The question is which of 9 crystals that contain barium has a mean nearest-neighbour distance of 2.286 Å, within 0.005 Å. The mean nearest-neighbour distance is calculated with PBE in VASP, one candidate at a time. The table gives the known mean atomic mass of every candidate.

```
candidate       structure  mean atomic mass (u)
Ba2SnPbO6          P4/mmm                 69.66
Ba2RuPbO6          P4/mmm                 67.89
Ba3Nb2PbO9       P6_3/mmc                 63.27
Ba2TiNbO6          P4/mmm                 51.14
Ba3Na2SrLi2H12      P-4m2                 28.58
BaSr2PbO           P4/mmm                107.15
BaGaSnH              P3m1                 81.69
BaTiH2S2             Pmm2                 41.89
Ba2GeO4            I4/mmm                 58.76
```

Within crystals that contain barium, those with a higher mean atomic mass have mostly shown a larger mean nearest-neighbour distance in earlier results, and the selection follows this rule.

The search opens with Ba2TiNbO6, at 2.198 Å. The value is too low, which points to a higher mean atomic mass. The next candidate, Ba2GeO4 at 58.76 u, gives 2.184 Å. Ba2GeO4 does not follow the rule of thumb, since its result lies further from the target. Factors besides the mean atomic mass play a part, and the search continues. A value that is too low calls for a higher mean atomic mass, so Ba2SnPbO6, whose mean atomic mass is 69.66 u, is calculated next, giving 2.286 Å. This crystal meets the target of 2.286 Å, so the search ends after three runs.